**YScGaN3 (P3m1): volume per atom against biaxial strain in the (0001) plane**

For YScGaN3 (P3m1), the volume per atom depends on the biaxial strain in the (0001) plane. Using PBEsol in Quantum ESPRESSO, we search for the biaxial strain in the (0001) plane that gives 11.457 Å³, within 0.020 Å³. Consider only -2.25, -1.5, -0.75 and 0 %, since runs at any other setting are not possible here.

We begin at −2.25 % and obtain 11.196 Å³.

The value so far is too low. Since stretching a crystal usually gives it more volume, the next setting is −1.5 %. It gives 11.323 Å³.

The line through the two most recent results meets the target at roughly −0.71 %. Rounded to an available setting, this is −0.75 %, giving 11.451 Å³.

The value is accepted. In total, three runs were made.